Finding the pressure that gives ZrHfO4 (P-4m2) its target minimum optical phonon frequency

At which pressure does the minimum optical phonon frequency of ZrHfO4 (P-4m2) hit 79.9 cm⁻¹, within 4.0 cm⁻¹? We find out by running PBE calculations in VASP. The settings available for runs are 0, 3, 6, 9 and 12 GPa, and only those.

Starting point: 0 GPa, which gives 54.3 cm⁻¹. Run one was already at the end of the range, and the value was too low. That leaves one direction to go, so the next run used 3 GPa. Result: 78.5 cm⁻¹. That result is within the tolerance, which wraps up the search after two runs.